## Crystals that contain indium with a target degree of spin polarisation near the Fermi level: a computational search

A crystal with a degree of spin polarisation near the Fermi level of 13.84 % within 1.00 % is sought among 10 crystals that contain indium. The calculations, performed one candidate at a time, employ PBEsol in GPAW 26.7.0. Structural relaxation preceded the present calculations and was carried out with PBE. For every candidate, the mean atomic mass is available beforehand and is summarized in the table.

| candidate | structure | mean atomic mass (u) |
|---|---|---|
| InCoAu2Sn | P3m1 | 137.28 |
| In2Co2AgAu | P-6m2 | 108.72 |
| In2Co3 | R-3m | 81.29 |
| V6AlIn | Pm-3 | 55.93 |
| MnInPt | P6_3/mmc | 121.61 |
| CeIn2As2 | P-3m1 | 103.92 |
| In2Fe3 | R-3m | 79.43 |
| MnInNi2 | Heusler | 71.79 |
| TiInAs2 | P3m1 | 78.13 |
| Mn6AlIn | Pm-3 | 58.93 |

Within crystals that contain indium, a higher mean atomic mass has mostly been found together with a higher degree of spin polarisation near the Fermi level in previous results, and this observation informs which candidate is examined next. The initial candidate, In2Fe3, returns a degree of spin polarisation near the Fermi level of 51.02 %. The result being too high, the search proceeds to V6AlIn, whose mean atomic mass of 55.93 u is lower. It returns 13.29 %. This crystal is therefore the one sought, and the search ends after two runs.